## Which of the crystals that contain phosphorus has the wanted minimum direct gap

Among 9 crystals that contain phosphorus, which one has a minimum direct gap of 0.7 eV to within 0.1 eV? We calculate the minimum direct gap with PBEsol+D3(BJ) in SIESTA, taking one candidate at a time.

We begin from the formation energy of the candidates, taken from earlier calculations and given in the table that follows.

\begin{tabular}{lrr}
\hline
candidate & structure & formation energy (eV/atom) \\
\hline
Al3As2P & Imm2 & -0.42 \\
AlIn5P6 & P3m1 & -0.18 \\
AlInP2 & R3m & -0.30 \\
Ga5As2P3 & R3m & -0.32 \\
Ga7Sb4P3 & Imm2 & -0.13 \\
Ga4Sb2AsP & Pm & -0.17 \\
In5As2P3 & I-4m2 & -0.14 \\
GaInP2 & P3m1 & -0.20 \\
AlIn2P3 & P3m1 & -0.24 \\
\hline
\end{tabular}

We know from earlier results that, within crystals that contain phosphorus, a higher formation energy usually comes with a smaller minimum direct gap, and we let this guide the choice.

The first candidate is Ga7Sb4P3. Its minimum direct gap is 0.2 eV. This is too low, so the next candidate should have a lower formation energy. We take GaInP2, with a formation energy of -0.20 eV/atom, and obtain 0.7 eV. With this value inside the tolerance, the search is complete after two runs, and this crystal is the one sought.